## Finding the pressure that sets the mean nearest-neighbour distance of TaNbO4 (Cmmm)

At which pressure does the mean nearest-neighbour distance of TaNbO4 (Cmmm) reach 2.0001 Å, within 0.0020 Å? We answer this with LDA calculations in VASP. The search is limited to 0, 4, 8 and 12 GPa. Runs at other settings are not possible.

A first calculation at 0 GPa returns 2.0094 Å.
So far the result is too high. We know that pressure usually brings the atoms closer together. This points to 8 GPa, which gives 1.9880 Å.
From the last two runs, a straight line hits the target at roughly 3.5 GPa. At 4 GPa, the closest setting, the result is 1.9989 Å.
The value is close enough. The search ends after three runs.